This search asks which of 12 crystals of space group R3c that contain oxygen has an elastic constant C44 of 111 GPa, within 2 GPa. We calculate the elastic constant C44 with MACE-MPA-0 in MACE, one candidate at a time.

From earlier calculations, the volume per atom of every candidate is known:

```
candidate  volume per atom (Å³)
LiTaO3                   10.866
AlInO3                   10.553
ScAlO3                   10.020
TiIrO3                   10.613
AlFeO3                    9.656
ZnSiO3                    8.731
ScGaO3                   10.955
ScInO3                   12.625
CrInO3                   11.517
MgRuO3                   10.630
MgSiO3                    8.651
CuSnO3                   11.524
```

Earlier results for crystals of space group R3c that contain oxygen show that those with a larger volume per atom mostly have a lower elastic constant C44. This guides the choice among the candidates. AlInO3 comes first and gives an elastic constant C44 of 84 GPa. The result falls short of the target. We pick AlFeO3, with a smaller volume per atom of 9.656 Å³, and obtain 81 GPa. The rule of thumb fails for AlFeO3, whose result moves away from the target. Other factors besides the volume per atom matter. Since the value is too low, we move to a smaller volume per atom and calculate MgSiO3 (8.651 Å³), which yields 120 GPa. From a straight line through the last two points, the target lies at a volume per atom near 8.883 Å³. The nearest remaining crystal, ZnSiO3 at 8.731 Å³, returns 110 GPa. This crystal reaches the target of 111 GPa within the tolerance, and the search stops.